Screen of crystals that contain selenium by band gap

Using PBE in GPAW, the band gap is calculated candidate by candidate until one of the 13 crystals that contain selenium comes within 0.080 eV of 2.047 eV. From earlier calculations, the candidates have the following values of the formation energy.

```
candidate      structure  formation energy (eV/atom)
InCuSe2            I-42d                     -0.4452
TaPbSe2            P-6m2                     -0.6630
KHf2BiSe6         P4/mmm                     -0.8103
AlMo4Se8           F-43m                     -0.6350
Mg5CdTe5Se          P31m                     -0.8572
Zn3Se2S           P6_3mc                     -0.7338
Cd2SeS               R3m                     -0.6376
InAgTeSe      I2_12_12_1                     -0.3499
Mg2SeS             P-4m2                     -1.3388
Ta3NbGe2Se2           C2                     -0.3800
ScAgSe2             R-3m                     -1.0447
Mg5Te3Se2             Cm                     -1.0174
GaAuGeTe2Se2          C2                     -0.2452
```

The choice of candidates follows a pattern seen in earlier results for crystals that contain selenium: a higher formation energy mostly comes with a smaller band gap.

The first candidate is InAgTeSe, and its band gap comes out as 0.000 eV. That is too low, so a crystal with a lower formation energy comes next: Mg5Te3Se2, with -1.0174 eV/atom. It gives 2.002 eV. With this result, the search has found its crystal.